Calculations with PBEsol in Quantum ESPRESSO 7.5 are used to find the share of Zr replaced by V that brings the volume per atom of ZrB2 (P6/mmm) to 9.4 Å³, within 0.1 Å³. Calculations are available only at the following settings: 0, 33.3, 66.7 and 100 %.

Starting at 66.7 %, the value comes out as 8.6 Å³. Since the value is too low and its trend unknown, a second run is made at 100 %. It yields 7.7 Å³. By a linear estimate, the target lies at about 37 %. The next run uses the nearest available setting, 33.3 %, and gives 9.4 Å³. This is within the tolerance, which ends the search after three runs.

The runs described above are listed below in the order in which they were made.

\begin{tabular}{lr}
\hline
share replaced (\%) & volume per atom (Å³) \\
\hline
66.7 & 8.6 \\
100 & 7.7 \\
33.3 & 9.4 \\
\hline
\end{tabular}